### AlIn3As2N2 (Pm): strain along [100] under uniaxial stress required for a given volume per atom

Calculations with PET-OMat-S in UPET 0.3.1 were used to find at which strain along [100] under uniaxial stress the volume per atom of AlIn3As2N2 (Pm) came to 19.55 Å³, within 0.01 Å³. At no setting other than -2.25, -1.5, -0.75 and 0 % was a run possible.

The search began at 0 %, where the calculation gave 19.65 Å³.
The result up to this point was too high. Because stretching a crystal usually gives it more volume, the setting was changed to -1.5 %. This gave 19.58 Å³.
A linear estimate from the last two runs gave about -2.14 %, and the calculation was therefore made at -2.25 %, the nearest setting, yielding 19.55 Å³.
The result lay within the tolerance around the target of 19.55 Å³, so no further run was made.